## Screening crystals of three elements for a target minimum direct gap

Among 15 crystals of three elements, one with a minimum direct gap of 1.61 eV (within 0.20 eV) is sought. Candidates are calculated one after the other with r2SCAN in VASP.

Earlier calculations provide formation energy for all candidates, as summarised below.

| candidate | formation energy (eV/atom) |
|---|---|
| Si7GeC8 (F-43m) | −0.2719 |
| SrZrN2 (R-3m) | −1.6052 |
| GaAlP2 (I-42d) | −0.6315 |
| LiSbO3 (R-3) | −1.9004 |
| Al2B3As5 (R3m) | −0.1009 |
| Al2BiSe4 (P4/nnc) | −0.8701 |
| NbFeP (half-Heusler) | −0.6355 |
| Na3YCl6 (P2_1/c) | −2.3080 |
| BPO4 (I-4) | −2.5311 |
| K4ZnP2 (R-3m) | −0.5220 |
| LiAlO2 (Pna2_1) | −3.0266 |
| Si3CO8 (Fmm2) | −2.4204 |
| GaHO2 (P2_13) | −1.6321 |
| ZrCoBi (half-Heusler) | −0.4432 |
| TiRuO3 (R-3) | −2.1599 |

Among crystals of three elements, minimum direct gap mostly falls as formation energy rises according to earlier results. This trend was used to pick the next candidate. A first calculation for LiAlO2 yields 6.07 eV. This is too high, so a crystal with a higher formation energy is taken next: Al2BiSe4, with a formation energy of −0.8701 eV/atom. It gives 2.69 eV. Taking the last two results as a straight line, the target corresponds to a formation energy of roughly −0.1810 eV/atom. Al2B3As5 (−0.1009 eV/atom) is the nearest remaining candidate, and 0.84 eV is obtained for it. A straight line through the last two results puts the target at a formation energy of about −0.4211 eV/atom. Of the remaining candidates, ZrCoBi comes nearest (−0.4432 eV/atom), and it gives 1.87 eV. The linear estimate based on the last two points gives a formation energy of about −0.3568 eV/atom. Among the candidates not yet calculated, Si7GeC8 is closest at −0.2719 eV/atom. It gives 1.79 eV. The search therefore stops here, since this is the crystal that was sought.